For SeC2S2N2 (Pnma), I look for the pressure that brings the minimum direct gap to 4.529 eV, with a tolerance of 0.020 eV. Each run is a DD-RSH-CAM calculation in the unnamed code. The crystal structures used here had already been relaxed with r2SCAN+D3(BJ). I can only run the calculation at the following settings: 0, 0.5, 1 and 1.5 GPa.

At 0 GPa the calculation gives 4.686 eV. My first run used a setting at the end of the range, and its value came out too high. Only settings on one side remain, so I try 1 GPa next, which gives 4.413 eV. The linear estimate from the last two runs puts the target at about 0.58 GPa. The nearest setting I can use is 0.5 GPa, and there I get 4.538 eV. The result is close enough to the target, so I end the search after three runs.